The target is a uniaxial stress of −0.56 GPa ± 0.06 GPa for SiSn6O8 (P6_3mc). The strain along [0001] under uniaxial stress is varied and each setting is evaluated with PET-OMat-S in UPET. Calculations are available only at the following settings: -1, -0.5, +0.5 and +1 %.

The search starts at −0.5 %, giving −0.25 GPa.

The current value is too high. Since more stretching needs more tensile stress, the next run uses −1 % and gives −0.54 GPa. The target of −0.56 GPa is thus reached within tolerance after two runs.